Goal: find one of 14 crystals of two elements with a transverse speed of sound of 6.72 km/s, within 0.20 km/s. Candidates are calculated one by one with SevenNet-0 in SevenNet. For each candidate, the mean nearest-neighbour distance is known from earlier calculations. The table shows these values.

| candidate | structure | mean nearest-neighbour distance (Å) |
|---|---|---|
| MgO | wurtzite | 1.99 |
| GeC7 | P-43m | 1.61 |
| FeB2 | P6/mmm | 1.91 |
| Nb3Sb | Pm-3n | 2.73 |
| WB3 | R-3m | 1.88 |
| PtPb2 | P31m | 2.86 |
| HfN | WC type | 2.30 |
| NaBi | P4/mmm | 3.42 |
| HfO2 | Pca2_1 | 2.08 |
| NbN | I4_1md | 2.25 |
| SnO2 | Pbca | 2.08 |
| AlN | zinc blende | 1.91 |
| NiGe2 | fluorite | 2.49 |
| FeCo3 | P2/m | 2.40 |

Among crystals of two elements, a larger mean nearest-neighbour distance mostly goes with a lower transverse speed of sound. Earlier results show this, and the search uses it.

1. We start with AlN. It gives 5.52 km/s.
2. The result is below the target. Next is GeC7, whose mean nearest-neighbour distance is smaller, at 1.61 Å. It gives 6.59 km/s.

This is the crystal the search looked for.